## A crystal among crystals that contain lanthanum with the target effective hole mass

I went looking among 14 crystals that contain lanthanum for one with an effective hole mass of 1.754 mₑ (tolerance 0.060 mₑ), running the unnamed code with PBEsol on one candidate after another.

From earlier calculations, the band gap of each candidate is already known:

| candidate | structure | band gap (eV) |
|---|---|---|
| LaNbSn2O6 | Fm-3m | 1.191 |
| CaLa2SiO6 | R-3 | 4.220 |
| LaSc2GaO6 | R3 | 4.355 |
| LaN3O6 | R3m | 2.172 |
| LaYGa2O6 | I-42m | 3.642 |
| LaAl2GaO6 | R3 | 3.926 |
| LaTaPb2O6 | I4/m | 1.500 |
| LaSc2S4Br | P4/mmm | 0.682 |
| LaTaO4 | P2/c | 3.907 |
| LaY3O6 | P3m1 | 3.986 |
| LaLuY2O6 | P3m1 | 3.904 |
| CaLa2S4 | I-42d | 1.925 |
| LaLuSe3 | Pnma | 1.651 |
| La3Si2N3O4 | I-4m2 | 1.109 |

From what we already know about crystals that contain lanthanum, a larger effective hole mass usually comes with a larger band gap. That guided the next pick. First up was LaY3O6, at 1.072 mₑ. Too low. Next I took LaSc2GaO6, whose band gap is larger (4.355 eV), and got 1.758 mₑ. So this is the crystal I was looking for, and I stopped after two runs.